A crystal with the wanted effective electron mass among crystals that contain indium

Goal: find which of 14 crystals that contain indium has an effective electron mass of 0.405 mₑ, within 0.010 mₑ. We calculate the effective electron mass one candidate at a time with r2SCAN in VASP 6.6.1. The structures come from an earlier relaxation with PBE, a different method from the one used here.

The minimum direct gaps of the candidates come from earlier calculations and are listed below.

```json
[
  {"candidate": "ScInO3 (R3c)", "minimum direct gap (eV)": 3.26},
  {"candidate": "In2SeS (Pmn2_1)", "minimum direct gap (eV)": 1.85},
  {"candidate": "In8As3P5 (Pm)", "minimum direct gap (eV)": 0.47},
  {"candidate": "AlInP2 (P3m1)", "minimum direct gap (eV)": 1.65},
  {"candidate": "AlInAs2 (R3m)", "minimum direct gap (eV)": 0.84},
  {"candidate": "YAl2In3N6 (Cm)", "minimum direct gap (eV)": 1.29},
  {"candidate": "ScInN2 (P4/mmm)", "minimum direct gap (eV)": 1.16},
  {"candidate": "Ga3InN4 (P-6m2)", "minimum direct gap (eV)": 1.11},
  {"candidate": "In2GeSnO7 (Cm)", "minimum direct gap (eV)": 2.20},
  {"candidate": "AlIn5N6 (P31m)", "minimum direct gap (eV)": 0.51},
  {"candidate": "Al2In3Sb3P2 (Imm2)", "minimum direct gap (eV)": 0.47},
  {"candidate": "Y3Al3In2N8 (Cm)", "minimum direct gap (eV)": 1.86},
  {"candidate": "GaInTl2Se4 (I-42m)", "minimum direct gap (eV)": 1.04},
  {"candidate": "ScAlIn2O6 (R3)", "minimum direct gap (eV)": 3.37}
]
```

Among crystals that contain indium, a larger minimum direct gap mostly goes with a larger effective electron mass, according to earlier results. The search uses this to pick candidates.

1. The calculation for In2SeS, our first pick, gives 0.345 mₑ.
2. Since the value is too low, we try In2GeSnO7, which has a larger minimum direct gap (2.20 eV). Result: 0.240 mₑ.
3. The result for In2GeSnO7 moves away from the target, against the rule of thumb. So the minimum direct gap is not all that counts, and we continue. Since the value is too low, we try ScInO3, which has a larger minimum direct gap (3.26 eV). Result: 0.399 mₑ.

That settles it. This crystal is the one sought, found after three runs.